Among 8 sheets that contain hydrogen, I searched for an energy above the bulk of 1.090 J/m² within 0.030 J/m², running MACE-MPA-0+D3(BJ) in MACE for one candidate at a time. Earlier calculations give the following layer spacings for the candidates:

```
candidate      form  layer spacing (Å)
AlHO2      4 layers             5.9875
Li3AuH4O4  2 layers             5.3814
MgH2O2     5 layers             4.6756
CaH2O2     4 layers             4.8023
CdH2O2     4 layers             4.6569
MgZnH4O4   2 layers             4.6161
ZnCdH4O4   2 layers             4.5944
As3H5O10   2 layers             5.4618
```

Earlier results for sheets that contain hydrogen show that those with a larger layer spacing mostly have a higher energy above the bulk. That guides the choice here.

MgH2O2 first: 0.472 J/m². Too low. Moving to a larger layer spacing, I ran As3H5O10 (layer spacing 5.4618 Å) and got 0.583 J/m². Too low, so next a crystal with a larger layer spacing: AlHO2 (5.9875 Å), which gives 1.092 J/m². That is close enough to 1.090 J/m² to be within the tolerance, so this crystal is the one sought.